## Finding the biaxial strain in the (001) plane that gives MgZr2O5 (Cmcm) a chosen density

Calculations in VASP with PBEsol are used here. They should find the biaxial strain in the (001) plane at which MgZr2O5 (Cmcm) reaches a density of 4.53 g/cm³, within 0.01 g/cm³. Only a limited set of settings is available. It consists of -1.5, -0.75, 0, +0.75 and +1.5 %.

First try: +0.75 %. This gives 4.41 g/cm³. Our value is too low. Because stretching a crystal usually lowers its density, the search moves toward 0 %. That run gives 4.45 g/cm³. By a straight line through the last two points, the target lies at about -1.50 %. The run at -1.5 %, the nearest setting, gives 4.53 g/cm³. This is within the tolerance. The search ends.